## Uniaxial stress of Ni4SiGe3 (Pm) as a function of strain along [010] under uniaxial stress

Which strain along [010] under uniaxial stress brings the uniaxial stress of Ni4SiGe3 (Pm) to 2.19 GPa? We accept results within 0.20 GPa. Each run is done with VASP at the PBEsol level. Runs are only possible at -2, -1, +1 and +2 %.

At -2 %, the first calculation gives -2.07 GPa. The last result is too low. The relevant physics is that more stretching needs more tensile stress. +1 % lies on the side this suggests. Its result is 1.13 GPa. A straight line through the last two points hits the target near +2.0 %. Running at +2 %, the closest setting, gives 2.06 GPa. This value is close enough to the target of 2.19 GPa. The search took three runs.